### Band gap of Ge (diamond) as a function of thickness of a hydrogen-capped film with (111) faces, and where it meets the target

We want to know at which thickness of a hydrogen-capped film with (111) faces the band gap of Ge (diamond) comes to 0.425 eV, give or take 0.010 eV. The calculations were done with PBEsol in VASP 6.6.1. I should say that runs are possible at 9.9, 13.1, 16.4 and 19.7 Å and at nothing in between.

The first run was at 13.1 Å, with a result of 0.320 eV. That is too low, and from one run alone it isn't clear which way to go, so the second run was at 9.9 Å. It gave 0.427 eV. That meets the target within the tolerance, so there was no need to go further. In all, the search used two runs.